### Which of the crystals that contain zirconium had the wanted formation energy

To find which of 11 crystals that contain zirconium reached a formation energy of -3.3640 eV/atom, within 0.1000 eV/atom, candidates were calculated singly with PBE in the unnamed plane-wave code.

For each candidate, the mean atomic mass was known beforehand:

<table>
<tr><th>candidate</th><th>structure</th><th>mean atomic mass (u)</th></tr>
<tr><td>ZrTa2Nb2N5</td><td>R3m</td><td>70.90</td></tr>
<tr><td>ZrSO</td><td>P2_13</td><td>46.43</td></tr>
<tr><td>Zr3HfO8</td><td>Immm</td><td>48.35</td></tr>
<tr><td>ZrTa2NbN4</td><td>P3m1</td><td>75.26</td></tr>
<tr><td>Zr3TiO8</td><td>C222</td><td>37.46</td></tr>
<tr><td>ZrOs</td><td>CsCl type</td><td>140.73</td></tr>
<tr><td>SrZrSnPbO6</td><td>I-4</td><td>60.07</td></tr>
<tr><td>Zr2Si3Sn2C3</td><td>R3m</td><td>54.02</td></tr>
<tr><td>ZrHfZn2O6</td><td>Fm-3m</td><td>49.65</td></tr>
<tr><td>ZrSi4Ge4C</td><td>Imm2</td><td>50.61</td></tr>
<tr><td>ZrTi2N3</td><td>Immm</td><td>38.16</td></tr>
</table>

Previous calculations on crystals that contain zirconium had shown a tendency for the formation energy to be higher when the mean atomic mass was higher. That tendency guided which candidate came next.

ZrOs was calculated first. Its formation energy came to -0.5488 eV/atom.

Too high, and the search moved to a lower mean atomic mass, choosing ZrTa2NbN4 (75.26 u), which gave -0.8382 eV/atom.

With the result too high, the next pick was Zr3TiO8, whose mean atomic mass was lower at 37.46 u. It gave -3.3039 eV/atom.

This was the crystal in question, since its value lay within the tolerance of the target.